Using r2SCAN+D3(BJ) in the unnamed code, we calculate the electron affinity of 8 films with (100) faces one after the other until one of them comes within 0.1 eV of 4.6 eV. Structural relaxation was done beforehand with PBEsol. We start from results that are already available. Earlier calculations give the following values of band gap for the candidates.

| candidate | crystal structure | film | band gap (eV) |
|---|---|---|---|
| Mg2SiSnN4(100) | I-4 | 11.8 Å | 0.226 |
| MgZn2Te3(100) | – | 11 Å, Te at the surface | 2.346 |
| Sr2ZrTiO6(100) | I4/m | 5.6 Å | 4.076 |
| Zn5Se2S3(100) | C2 | 17.3 Å | 1.801 |
| AlIn4As3P2(100) | I-4m2 | 4.2 Å | 1.897 |
| Mg5Zn10Te9S6(100) | – | 11 Å, S at the surface | 1.892 |
| Mg5Zn10Te9Se6(100) | – | 11 Å, Se at the surface | 2.122 |
| AlIn2Sb2As(100) | Imm2 | 6.6 Å | 0.343 |

In films with (100) faces, as earlier results show, the electron affinity mostly decreases as the band gap becomes larger. This served as our guide in the search.

We start with Sr2ZrTiO6(100), which gives 1.6 eV.

Too low, so we move to a smaller band gap. The candidate AlIn2Sb2As(100) has 0.343 eV and gives 4.6 eV.

This crystal is the one the search was after. Finding it took two runs in total.